Goal: find the strain along [001] under uniaxial stress at which BiO2 (C2/c) has a volume per atom of 14.32 Å³, give or take 0.02 Å³. Method: PBEsol in the unnamed plane-wave code. Calculations were possible at 0, +1, +2 and +3 %, and at no other settings.

At 0 % the result is 14.13 Å³. The value so far is too low. Since stretching a crystal usually gives it more volume, the next run goes to +1 %, which gives 14.21 Å³.

The last two runs, joined by a straight line, hit the target at roughly +2.4 %. +2 % is the nearest setting I can use, and it gives 14.33 Å³. Close enough to the target of 14.32 Å³. Done after three runs.